We searched for the strain along [001] under uniaxial stress that gave Mg2SiGeN4 (Pc) a band gap of 3.150 eV, within 0.008 eV. The calculations used LDA in CP2K. A prior relaxation with PBE supplied the crystal structures. The answer had to come from runs at -1.5, -0.75, 0, +0.75 and +1.5 %. Those were the only settings allowed.

The search began at 0 %, which gave 3.234 eV.

This was too high. With one run only, the direction was unknown. A run at +0.75 % gave 3.192 eV.

Fitting a straight line to the last two points gave about +1.50 %. At +1.5 %, the nearest available setting, the value was 3.147 eV.

This was within the tolerance. The search stopped.

The runs were as follows, in order.

| strain (%) | band gap (eV) |
|---|---|
| 0 | 3.234 |
| 0.75 | 3.192 |
| 1.5 | 3.147 |